## Finding the share of N replaced by As that gives ScAlIn4N6 (P3m1) a chosen elastic constant C33

Let's find the share of N replaced by As at which the elastic constant C33 of ScAlIn4N6 (P3m1) hits 180.34 GPa, within 4.00 GPa. We use UPET with PET-MAD-S 1.6 for each run. The list of possible settings is short: 33.3, 66.7, 83.3 and 100 %. Nothing outside that list can be run.

The first run is at 66.7 %, and it gives 142.05 GPa. That falls short of the target. Since one run can't show the direction, we also try 100 %, which gives 108.11 GPa. From the last two runs, a linear estimate says about 29 %. We go to 33.3 %, as close as we can get, and the result is 179.68 GPa. That falls within the tolerance, so we are done.